### Finding the biaxial strain in the (0001) plane that gives MgZnSe2 (P6_3mc) a chosen mean nearest-neighbour distance

We want the biaxial strain in the (0001) plane at which MgZnSe2 (P6_3mc) has a mean nearest-neighbour distance of 2.5050 Å, within 0.0020 Å. To find it, runs are made with PET-OMat-S+D3(BJ) in UPET. Calculations can be run only at the following settings: 0, +1.2, +2.4 and +3.6 %.

The search starts at 0 %. The result there is 2.4793 Å.

The current value is too low. It is known that stretching a crystal usually moves its atoms apart, so the appropriate next step is +2.4 %, for which the value is 2.4989 Å.

The last two points, joined by a straight line, reach the target at about +3.1 %. The closest available setting, +3.6 %, gives 2.5084 Å.

Since +2.4 % and +3.6 % are adjacent settings whose results lie on opposite sides of 2.5050 Å, and neither is close enough, no setting satisfies the tolerance. The best available is +3.6 %, which gives 2.5084 Å. Linear interpolation suggests the target would lie at about +3.2 %.